The aim was to find the biaxial strain in the (0001) plane at which the mean nearest-neighbour distance of WSe2 (P6_3/mmc) reached 2.5290 Å, within 0.0020 Å. Calculations with GFN1-xTB in tblite were used. Runs were possible only at -3, -1.5, 0, +1.5 and +3 %.

The first run, at 0 %, gave 2.5198 Å. The last value came out too low. As stretching a crystal usually moves its atoms apart, the appropriate side was clear, and +1.5 % produced 2.5301 Å. This was within the tolerance, and the search for 2.5290 Å ended after two runs.